**Dependence of the minimum direct gap of ZrHfTi2O8 (C222) on the strain along [010] under uniaxial stress**

The question here is which strain along [010] under uniaxial stress gives ZrHfTi2O8 (C222) a minimum direct gap of 2.27 eV, within 0.01 eV. It is answered by a series of PBE calculations in CP2K 2026.2. Structural relaxation was done separately, with r2SCAN, before the properties were calculated. Calculations are available only at the settings -3, -1.5, 0, +1.5 and +3 %.

At +3 %, the first calculation yields 2.33 eV.

First run: extreme setting, value too high. Only the settings on one side remain, so 0 % comes next. Result: 2.22 eV.

A linear estimate from the last two results places the target near +1.4 %. The closest setting that can be used is +1.5 %, and it yields 2.27 eV.

This is close enough to the target of 2.27 eV, and the search stops.